### Determination of the share of In replaced by Ga at which AlIn2As3 (Pm) attains a prescribed lattice parameter c

For AlIn2As3 (Pm), the share of In replaced by Ga is sought at which the lattice parameter c equals 10.050 Å within a tolerance of 0.020 Å. The calculations are done with PBEsol in GPAW 26.7.0. A run may be performed at each of the settings 0, 25, 50, 75 and 100 %, but at no other setting.

The search begins at 0 %, where the result is 10.282 Å. The first run, at the extreme setting, gave a value that was too high, which leaves only one direction open. The run at 50 % comes next and yields 10.057 Å. The target is thus met within the tolerance, and the search concludes after two runs.